## Finding a crystal with the right shear modulus among crystals of space group I4mm

The task is to find, among 11 crystals of space group I4mm, a crystal with a shear modulus of 134.5 GPa, to within 5.0 GPa, calculating one candidate at a time with MACE-MPA-0+D3(BJ) in MACE 0.3.16.

To start with, this is the mean nearest-neighbour distance of each candidate from earlier calculations:

```
candidate    mean nearest-neighbour distance (Å)
La3YI4O4                                  2.6795
YGaPbO4                                   2.0818
MgSnS2                                    2.5339
Y2Sc2InN5                                 2.2791
LaY3I4O4                                  2.6342
Sc3AlGaN5                                 2.1332
Ba2Ca2BiAsS                               2.9598
MgSn7O8                                   2.1893
ScBiSeO2                                  2.3584
Y2Sc4InN7                                 2.2330
BaLaGaO4                                  2.1645
```

So, going by earlier results for crystals of space group I4mm, a larger mean nearest-neighbour distance mostly means a lower shear modulus, and that is how the candidate is chosen. Beginning with Y2Sc2InN5, we get a shear modulus of 128.2 GPa. We're below the target, so we pick Y2Sc4InN7, whose mean nearest-neighbour distance of 2.2330 Å is smaller. That gives 137.6 GPa. So the search stops here, since this crystal is the one we were after, found after two runs.